# The bulk modulus of crystals that contain aluminium and the selection of a candidate

The question here is which of 15 crystals that contain aluminium has a bulk modulus of 47.21 GPa, within 7.00 GPa. The bulk modulus is calculated for one candidate at a time with MACE-MPA-0 in MACE. For each candidate, the volume per atom is already known from earlier calculations and is given in the following table.

```
candidate	volume per atom (Å³)
BaZrAl2O6 (P4/mmm)	10.88
Na2Al3AgO6 (C2/m)	10.31
AlGa2InBi3As (Cm)	31.87
Al6Co2NiCuRh2 (Pmm2)	12.60
AlIn5Ag6O12 (P-31m)	14.73
AlGa4InSb6 (P3m1)	30.79
Y2ScAlN4 (R-3m)	12.31
AlGa4InAs6 (P3m1)	24.64
Al2In4B2SbAs7 (Amm2)	24.51
AlFe6SnC2 (Fm-3m)	11.10
AlNiCuRh (Pmm2)	12.67
YAl3P3N (Cm)	19.82
AlGaB2N4 (Cm)	8.40
Al4FeHgSe8 (F-43m)	22.58
Ta2NbAlCo8 (C2/m)	12.41
```

For crystals that contain aluminium, earlier results indicate that a larger volume per atom usually comes with a lower bulk modulus. The search uses this as a guide.

The first candidate is Y2ScAlN4, with a bulk modulus of 185.78 GPa. Since the value is too high, a crystal with a larger volume per atom is chosen next. This is AlGa4InAs6, with 24.64 Å³, and it gives 61.25 GPa. With the value too high, AlGa4InSb6 follows, having a larger volume per atom of 30.79 Å³. It gives 47.49 GPa. With this result inside the tolerance, the search among crystals ends after three runs.